Adjusting the pressure to obtain a given mean nearest-neighbour distance in Li4NbO4 (I4/m)

To find the pressure for which the mean nearest-neighbour distance of Li4NbO4 (I4/m) is 1.81 Å (within 0.01 Å), I ran a series of PET-OMAD-S calculations in UPET 0.3.1. Only 0, 4, 8, 12 and 16 GPa can be used as settings.

Starting at 0 GPa, I obtain 1.93 Å. The value so far is too high. Since pressure usually brings the atoms closer together, I moved to 4 GPa, which gave 1.89 Å. Drawing a straight line through the two most recent results puts the target at roughly 12.0 GPa. The nearest setting I can use is 12 GPa. It gives 1.84 Å. A straight line through the last two runs reaches the target at about 16.8 GPa. The nearest available setting is 16 GPa, which gives 1.81 Å. That is close enough to the target of 1.81 Å, and no further runs were needed.